We look for a crystal with a mean nearest-neighbour distance of 1.5449 Å, within 0.0200 Å. There are 13 crystals of space group P6_3/mmc that contain carbon to choose from. Each candidate is calculated on its own, with SevenNet-l3i5 in SevenNet 0.13.0.

Below is the mean atomic mass of each candidate. These values are already known.

| candidate | mean atomic mass (u) |
|---|---|
| C | 12.01 |
| Cr2GaC | 46.43 |
| Zr4Al3C6 | 39.84 |
| Cr2GeC | 47.16 |
| Ti3AlC2 | 32.43 |
| Hf3Al3C5 | 61.50 |
| Hf2InC | 120.95 |
| Zr2InC | 77.32 |
| SiGe3C2 | 45.00 |
| Ti2InC | 55.64 |
| V2InC | 57.18 |
| V2SnC | 58.15 |
| Zr2Al3C4 | 34.60 |

Which candidate comes next? For crystals of space group P6_3/mmc that contain carbon, earlier results help. A higher mean atomic mass there mostly means a larger mean nearest-neighbour distance. The first candidate is Ti2InC. The calculation gives 2.3584 Å. Too high. We move to a lower mean atomic mass and choose C, whose mean atomic mass is 12.01 u. The result is 1.5428 Å. The search ends here, after two runs. This is the crystal we looked for.